To find where the electron affinity of YSc4N5 (I4/m) equals 3.429 eV within 0.050 eV, we vary the thickness of a film with (110) faces and calculate each setting with PBEsol in Quantum ESPRESSO. We compute this quantity only at 5.1, 10.2, 15.3 and 20.4 Å.

Starting at 15.3 Å, we obtain a value of 3.655 eV. This lies above the target, and one point cannot show how the value changes, so a second run follows at 5.1 Å. It gives 2.840 eV.

The runs at 5.1 Å and 15.3 Å enclose the target. A run at 10.2 Å, in between, gives 3.432 eV. With this value inside the tolerance around the target of 3.429 eV, the search concludes.